We look for a crystal with a formation energy of -0.4646 eV/atom, give or take 0.0300 eV/atom, among 10 crystals that contain germanium. Each candidate is calculated in turn with PBEsol in VASP. For each candidate, the volume per atom from earlier calculations is listed here.

<table>
<tr><th>candidate</th><th>volume per atom (Å³)</th></tr>
<tr><td>Si5Ge2Sn2C (Cm)</td><td>20.515</td></tr>
<tr><td>TiWGe (P-62m)</td><td>15.437</td></tr>
<tr><td>CaInGe (P-62m)</td><td>23.907</td></tr>
<tr><td>ScTaGe2O6 (P4/mmm)</td><td>12.677</td></tr>
<tr><td>Pt2SiGe (Pmma)</td><td>15.033</td></tr>
<tr><td>Cu2GeTe2S (P3m1)</td><td>19.212</td></tr>
<tr><td>Cs3AuGe4 (Pmmn)</td><td>35.132</td></tr>
<tr><td>GePb (P-3m1)</td><td>31.516</td></tr>
<tr><td>Ru4SiGe3 (R3)</td><td>13.801</td></tr>
<tr><td>Ge4TeSe2S (P4/mmm)</td><td>22.070</td></tr>
</table>

In crystals that contain germanium, as earlier results show, the formation energy is mostly higher when the volume per atom is larger. This served as our guide in the search. For ScTaGe2O6, the first candidate, the calculated formation energy is -2.0844 eV/atom. Too low, so we move to a larger volume per atom. The candidate GePb has 31.516 Å³ and gives 0.2818 eV/atom. A straight-line estimate through the latest two results gives a volume per atom of about 25.573 Å³. Of the candidates not yet calculated, CaInGe lies nearest, at 23.907 Å³, and yields -0.4833 eV/atom. This crystal therefore meets the requirement, which completes the search after three runs.